Which of 13 crystals of space group P4mm has a density of 7.5 g/cm³, within 0.2 g/cm³? The density is calculated with HSE06 in the unnamed code, one candidate at a time.

The table below gives the known mean atomic mass of each candidate.

```
candidate   mean atomic mass (u)
Ti2Nb2CN3                  41.95
CsNbO3                     54.76
Ti2Mo2SiGe                 64.72
TiMoCN                     42.46
Ta2CrRuN2                  90.50
KNbO3                      36.00
W2SO5                      59.97
TiVCN                      31.21
Al3NiCuPt                  66.38
TaVSi2P2                   58.34
In2BiSb                   140.09
NaNbO3                     32.78
Zr2Ti2SiGe                 63.15
```

Among crystals of space group P4mm, a higher mean atomic mass has mostly gone with a higher density in earlier results. The search uses this to pick candidates. For Zr2Ti2SiGe, the first candidate, the result is 5.8 g/cm³. That is below the target, so the next candidate has a higher mean atomic mass: Ta2CrRuN2, at 90.50 u. It gives 13.2 g/cm³. A linear estimate through the last two points gives a mean atomic mass of about 69.43 u. The remaining crystal closest to that is Al3NiCuPt, at 66.38 u. It comes out at 8.4 g/cm³. Too high, so a lower mean atomic mass is wanted next. Ti2Mo2SiGe, with 64.72 u, gives 6.9 g/cm³. The runs are finished, with no crystal reaching the target. The search rule and the results collected so far suggest a mean atomic mass between 64.72 u and 66.38 u. Among the candidates not yet tried, none falls between these two values. The best result came from Ti2Mo2SiGe, at 6.9 g/cm³.